# Biaxial strain in the (0001) plane required for a target minimum direct gap in Mg3Sb2 (P-3m1)

Calculations with r2SCAN in GPAW were used to find the biaxial strain in the (0001) plane at which the minimum direct gap of Mg3Sb2 (P-3m1) came to 2.009 eV, to within 0.040 eV. Runs were available for -3, -1.5, 0, +1.5 and +3 %, and only for these.

Starting at 0 %, the calculation returned 1.789 eV. Since the result was too low and a single run gave no direction, a second run followed at +1.5 %. The result was 1.481 eV. The straight line through the last two points crossed the target at about -1.1 %. At -1.5 %, the nearest setting, the result was 1.894 eV. From the last two runs, a linear estimate placed the target near -2.3 %. Since -3 % was the closest available setting, it was used, giving 1.997 eV. This was within the tolerance, and the search ended after four runs.